**Reaching a target strain normal to the plane in WS3 (ReO3 type) by varying the biaxial strain in the (111) plane**

The question addressed by these optB88-vdW calculations in VASP is at which biaxial strain in the (111) plane the strain normal to the plane of WS3 (ReO3 type) equals 1.57 %, within a tolerance of 0.30 %. Only the settings -2.4, -1.2, +1.2 and +2.4 % were available for the runs.

The search begins at +2.4 %, with a result of −3.00 %.

At this point the result is too low. It is known that a crystal that is stretched in a plane usually gets thinner across it. This points the search toward −1.2 %, where the value is 1.49 %.

This is within the tolerance of the target, so the search ends here.